We search among 10 crystals of two elements for one with an effective electron mass of 0.20 mₑ within 0.02 mₑ, computing one candidate at a time with rVV10 in the unnamed plane-wave code. Earlier calculations give the minimum direct gap for every candidate, as the following table shows.

\begin{tabular}{lrr}
\hline
candidate & structure & minimum direct gap (eV) \\
\hline
ZnI2 & P4\_2/nmc & 1.9 \\
CO2 & Cmce & 6.8 \\
TlF & rock salt & 1.9 \\
HgI2 & P4\_2/nmc & 0.8 \\
SnF4 & C2/c & 2.8 \\
SiF4 & C2/c & 7.5 \\
CS2 & Pnma & 2.8 \\
PbO & Pbcm & 2.0 \\
CdI2 & P4\_2/nmc & 1.7 \\
PbO & P4/nmm & 2.0 \\
\hline
\end{tabular}

The choice follows a trend seen in earlier results for crystals of two elements. Those with a larger minimum direct gap mostly also have a larger effective electron mass. Candidate one is PbO (Pbcm), which yields 0.31 mₑ. Too high. Next comes CdI2, with a smaller minimum direct gap of 1.7 eV. We obtain 0.21 mₑ. With its value inside the tolerance around the target of 0.20 mₑ, this crystal completes the search after two runs.